The task in this entry is to find the biaxial strain in the (100) plane at which the volume per atom of HfSnS4 (P2/m) comes to 22.96 Å³, with a tolerance of 0.06 Å³. I use PBE+D3(BJ) in VASP 6.6.1. Only the settings -1.5, 0, +1.5 and +3 % are open to calculation.

Beginning with 0 %, I get 22.23 Å³.

So far the result is too low. It is known that stretching a crystal usually gives it more volume. This points me to +3 %, and that run gives 22.97 Å³. With this value inside the tolerance, the search is complete after two runs.